Which of the crystals of space group P6_3mc has the wanted band gap

Problem: find a crystal among 8 crystals of space group P6_3mc with a band gap of 2.18 eV, within 0.06 eV. Method: calculate the band gap with PBE+D3 in GPAW, candidate by candidate.

We begin from earlier calculations, which give the following volume per atom for the candidates.

| candidate | volume per atom (Å³) |
|---|---|
| GaS | 22.186 |
| GaTe | 31.008 |
| ZnS | 19.456 |
| In2SeS | 28.341 |
| SiC | 10.452 |
| GaSe | 25.190 |
| MgZnSe2 | 24.270 |
| SnS2 | 23.268 |

For crystals of space group P6_3mc, earlier results show that volume per atom and band gap mostly move in opposite directions: a larger volume per atom usually means a smaller band gap. The choice follows from this.

1. We begin with GaS. Its band gap comes out as 1.50 eV.
2. To bring the value up, we pick a crystal whose volume per atom is smaller: ZnS, at 19.456 Å³. The result is 2.20 eV.

The search is therefore complete after two runs, and this crystal is the answer.